### Formation energy of crystals of space group P6_3/mmc: search for a target value

Calculations with SevenNet-0+D3(BJ) in SevenNet determine the formation energy of 9 crystals of space group P6_3/mmc, one at a time, until one comes to -2.455 eV/atom, within 0.080 eV/atom. The following values of volume per atom come from earlier calculations on the candidates.

| candidate | volume per atom (Å³) |
|---|---|
| WSe2 | 20.186 |
| InSe | 29.820 |
| LiTaO2 | 9.453 |
| TiO2 | 24.559 |
| MoS2 | 17.015 |
| BiF3 | 12.901 |
| KTaO2 | 13.018 |
| NaTaO2 | 10.809 |
| InTe | 35.587 |

Earlier results for crystals of space group P6_3/mmc show that those with a larger volume per atom mostly have a higher formation energy. This trend guided the choice of candidates.

1. The first candidate is InTe, with a formation energy of -0.275 eV/atom.
2. Too high, so the search moves to a smaller volume per atom. MoS2, with 17.015 Å³, gives -1.042 eV/atom.
3. With the value too high, the next candidate is LiTaO2, with a smaller volume per atom (9.453 Å³). It yields -2.421 eV/atom.

This is the crystal sought. The search took three runs.